Among 16 crystals of space group Fm-3m, a crystal with a maximum zone-centre phonon frequency without LO shift of 320.4 cm⁻¹, within 20.0 cm⁻¹, was sought. Candidates were calculated one after another with r2SCAN in the unnamed plane-wave code.

Before the search, the volume per atom of each candidate was known from earlier calculations. The values were these.

| candidate | volume per atom (Å³) |
|---|---|
| Rb2SnCl6 | 29.299 |
| Sr6ZrO8 | 17.404 |
| Ba2NiMoO6 | 13.045 |
| Ba2ZnWO6 | 13.416 |
| CoPt7 | 14.948 |
| Ca6SnBiN2 | 23.281 |
| Cu6PtAs | 12.650 |
| GeF3 | 16.318 |
| Cs2ZrF6 | 21.890 |
| SnF3 | 20.594 |
| Ba2SiGeO6 | 11.427 |
| Cs2InCuI6 | 39.766 |
| Ba2TaInO6 | 14.319 |
| Ba2SbPO6 | 13.194 |
| Tl2SiF6 | 16.711 |
| PbF3 | 22.750 |

Since earlier results for crystals of space group Fm-3m had mostly paired a larger volume per atom with a lower maximum zone-centre phonon frequency without LO shift, this relation was used to pick the next candidate.

The first candidate was Cs2ZrF6, with a maximum zone-centre phonon frequency without LO shift of 574.7 cm⁻¹.

This was too high, so a crystal with a larger volume per atom came next: Rb2SnCl6, with 29.299 Å³. It gave 308.4 cm⁻¹.

The result matched the target of 320.4 cm⁻¹ within the tolerance, so this crystal was the one sought.